**Bulk modulus among crystals that contain lithium**

The aim is to find, among 11 crystals that contain lithium, one with a bulk modulus of 44.9 GPa within 4.0 GPa. Candidates are calculated one after the other with SevenNet-l3i5 in SevenNet. For each candidate, the formation energy from earlier calculations is given in the table.

```
candidate   structure  formation energy (eV/atom)
Li3SbTe3S         R3m                     -0.6306
Na2LiRh3O6       C2/m                     -1.1424
Li6BiAsO8          P2                     -1.6554
Li2NbBiO6          R3                     -1.7966
LiMg2Au         P-3m1                     -0.3823
Li2NbPO6           R3                     -2.1928
Li4Al3GaO8         P1                     -2.5669
LiInS2       I4_1/amd                     -0.8558
Li2ZnCdF6          R3                     -2.5556
Li2Zn2GaSb         Pm                     -0.2759
LiTaO3           R-3c                     -2.6954
```

Earlier results for crystals that contain lithium show that those with a higher formation energy mostly have a lower bulk modulus. This trend guides the choice of candidates. The first candidate is Li4Al3GaO8, with a bulk modulus of 89.2 GPa. The value is too high, so we turn to Li6BiAsO8, whose formation energy is higher at -1.6554 eV/atom. Its result is 82.6 GPa. This is too high, so a crystal with a higher formation energy is next: LiInS2, with a formation energy of -0.8558 eV/atom. It gives 47.7 GPa. This result lies within the tolerance, so this crystal is the one looked for.